This section seeks the biaxial strain in the (0001) plane that brings the in-plane stress of NbVN2 (P-6) to 10.711 GPa within 2.000 GPa, using a series of PBEsol calculations in the unnamed plane-wave code. The set of settings at which calculations were possible is limited to -3, -1.5, +1.5 and +3 %.

Calculated at -3 %, the value is -26.248 GPa.

Given that the present result is too low, and given that more stretching needs more tensile stress, the appropriate next setting is -1.5 %. It gives -12.390 GPa.

The last two results, joined by a straight line, indicate a setting of about +1.0 %. The next run uses the closest available value, +1.5 %, and gives 11.047 GPa.

With this result inside the tolerance, the search is complete after three runs.